To identify which of 13 crystals that contain silicon reaches a band gap of 1.65 eV within 0.10 eV, the band gap is calculated candidate by candidate with PBE as implemented in Quantum ESPRESSO 7.5. The geometries used here had been obtained beforehand by relaxation with r2SCAN.

Known values of the mean atomic mass for the candidates are collected in the following table.

```
candidate   structure  mean atomic mass (u)
HfTiSi2O8        Pmmm                 34.21
TiVSiGe          Pmmn                 49.88
SiGe            I-4m2                 50.36
SiGeSn2O8         I-4                 38.84
HfTi2SiO8          Pm                 35.86
CaLaAuSi3        Amm2                 76.70
SiO2           P3_221                 20.03
ZrSiGe2O8        Cmmm                 32.71
HfTaSi           Ima2                129.17
MgZnSiGeN4         P1                 30.80
La3Si2         P4/mbm                 94.58
SiGe            P-6m2                 50.36
ZrTiSi3Ge          C2                 49.33
```

Earlier results indicate that, within crystals that contain silicon, the band gap mostly falls as the mean atomic mass rises: those with a higher mean atomic mass have a smaller band gap. The search was directed on this basis.

1. For TiVSiGe, the first crystal calculated, the band gap comes out as 0.00 eV.
2. The value is too low, and SiO2, having a lower mean atomic mass of 20.03 u, is therefore examined. It gives 5.97 eV.
3. A straight-line estimate through the latest two results gives a mean atomic mass of about 41.63 u. Of the candidates not yet calculated, SiGeSn2O8 lies nearest, at 38.84 u, and yields 1.66 eV.

This crystal meets the target within the tolerance and is thus the one being looked for.